**Locating the biaxial strain in the (001) plane at which Nb3Mo3C4 (P4mm) attains a given density**

For Nb3Mo3C4 (P4mm), the question is which biaxial strain in the (001) plane brings the density to 8.193 g/cm³, within 0.020 g/cm³. This is answered by calculations with r2SCAN in VASP 6.6.1. Runs are limited to -1.6, -0.8, 0, +0.8 and +1.6 %, and no intermediate settings are available.

The initial calculation at 0 % yields 8.295 g/cm³.

So far the value is too high. It is known that stretching a crystal usually lowers its density. The search therefore moves to +1.6 %, which gives 8.113 g/cm³.

Drawing a straight line through the two most recent points gives about +0.90 % for the target. The closest setting we can use is +0.8 %, and it yields 8.204 g/cm³.

The result is within the tolerance of the target value, so no further runs are needed.